## Tuning the in-plane stress of Mg3Au (P6_3/mmc) by biaxial strain in the (0001) plane

Target: an in-plane stress of 1.22 GPa for Mg3Au (P6_3/mmc), within 0.20 GPa. Variable: biaxial strain in the (0001) plane. Method: PBE in GPAW. The calculations can be done at -1.6, -0.8, +0.8 and +1.6 % and at no other setting.

The search begins at +1.6 %, with a result of 2.17 GPa. Because more stretching needs more tensile stress and the current value is too high, the next setting to try is +0.8 %. This yields 1.12 GPa. That meets the tolerance, and the search stops after two runs. By interpolation, the value would be exactly 1.22 GPa at about +0.876 %.